### Biaxial strain in its plane required for a target band gap in Sn2TeSe (single layer)

The question is which biaxial strain in its plane brings the band gap of Sn2TeSe (single layer) to 1.22 eV, with a tolerance of 0.02 eV. It is answered with r2SCAN calculations in VASP 6.6.1. The available settings are limited to -1, 0, +1 and +2 %.

At +2 %, the first calculation gives 1.30 eV. The first run used the setting at one end of the range. Its value was too high. Only settings on one side are left, so +1 % is next. It gives 1.23 eV. With this result the target of 1.22 eV is met within the tolerance, after two runs in total.